The objective was a mean nearest-neighbour distance of 1.7542 Å (tolerance 0.0005 Å) for Si3Ge3N8 (C2), adjusted through the strain along [001] under uniaxial stress. Runs were done in VASP 6.6.1 with LDA. The calculations could be set up at -2.4, -1.2, 0, +1.2 and +2.4 % and at no other settings.

The search started at −1.2 %, which gave 1.7520 Å. It was known that stretching a crystal usually moves its atoms apart. As the current value was too low, the search moved to 0 %, which gave 1.7544 Å. The result met the target of 1.7542 Å within the tolerance, so no further runs were made.